## Screening films with (0001) faces for a specified ionisation energy

The task is to find, among 12 films with (0001) faces, a crystal with an ionisation energy of 5.475 eV within 0.100 eV. We use HSE06@PBE in GPAW 26.7.0 and treat the candidates one by one. A relaxation with PBEsol precedes these calculations and fixes the crystal structures. Earlier calculations give the band gap of each candidate, as the following table lists.

\begin{tabular}{lrrr}
\hline
candidate & crystal structure & film & band gap (eV) \\
\hline
Lu2S3(0001) & R-3c & 6.0 Å & 2.8 \\
Bi2O3(0001) & R-3c & 4.6 Å & 2.9 \\
C5S2O8(0001) & – & 8 Å, S at the surface & 3.9 \\
AlGaO3(0001) & R-3 & 4.4 Å & 4.6 \\
Si(0001) & P6\_3/mmc & 6.3 Å, H-capped & 1.9 \\
Mg2Pt3O8(0001) & R-3m & 9.7 Å & 3.5 \\
La2O3(0001) & P-3m1 & 12.1 Å & 5.6 \\
CO2(0001) & P3\_221 & 4.6 Å & 7.7 \\
C(0001) & P6\_3/mmc & 18.7 Å, H-capped & 2.9 \\
LiNbO3(0001) & R-3 & 18.9 Å & 5.9 \\
Ga2O3(0001) & R-3c & 9.0 Å & 4.6 \\
SiGe(0001) & P6\_3/mmc & 19.3 Å, H-capped & 1.4 \\
\hline
\end{tabular}

Among films with (0001) faces, a larger band gap mostly goes with a higher ionisation energy, as earlier results show. The search uses this relation to choose its candidates. The first candidate is C5S2O8(0001), and its ionisation energy comes out as 6.895 eV. We are above the target and move to Lu2S3(0001), whose band gap of 2.8 eV is smaller. This gives 5.421 eV. This is the crystal the search looks for, and the search ends after two runs.